The task is to find which of 10 crystals that contain yttrium has a density of 5.1 g/cm³, within 0.1 g/cm³. The density is calculated for one candidate at a time, with PET-MAD-S 1.6 in UPET. Each candidate's mean atomic mass is given in the following table.

```json
[
  {"candidate": "YAlGaN3 (Imm2)", "mean atomic mass (u)": 38},
  {"candidate": "Y4AsPSe3 (P-6m2)", "mean atomic mass (u)": 78},
  {"candidate": "YScN2 (Cm)", "mean atomic mass (u)": 40},
  {"candidate": "Y2Mg3Ag5 (Amm2)", "mean atomic mass (u)": 79},
  {"candidate": "YGa5Co (P4/mmm)", "mean atomic mass (u)": 71},
  {"candidate": "YScF6 (Fm-3m)", "mean atomic mass (u)": 31},
  {"candidate": "Y2AlGaN4 (P3m1)", "mean atomic mass (u)": 41},
  {"candidate": "YAlGa2N4 (P3m1)", "mean atomic mass (u)": 39},
  {"candidate": "YCd2Ge2 (P-3m1)", "mean atomic mass (u)": 92},
  {"candidate": "YSc4AlN6 (C2/m)", "mean atomic mass (u)": 32}
]
```

Earlier results for crystals that contain yttrium show a trend. Those with a higher mean atomic mass mostly have a higher density. This guides the choice. The rule applies only to crystals that contain yttrium.

A first calculation for Y2Mg3Ag5 gives 5.9 g/cm³. This lies above the target. The search moves to a lower mean atomic mass. The candidate is YGa5Co (71 u), and it gives 7.0 g/cm³. With YGa5Co, the result drifted away from the target. So the mean atomic mass is only a rough guide. The search goes on. A lower mean atomic mass is sought in the next candidate because the last result lies above the target. This leads to YSc4AlN6, with 32 u, which gives 4.6 g/cm³. A straight line through the last two results puts the target at a mean atomic mass of about 40 u. Of the remaining candidates, YScN2 comes nearest, at 40 u. It gives 5.2 g/cm³. The match is found. The search ends here, after four runs.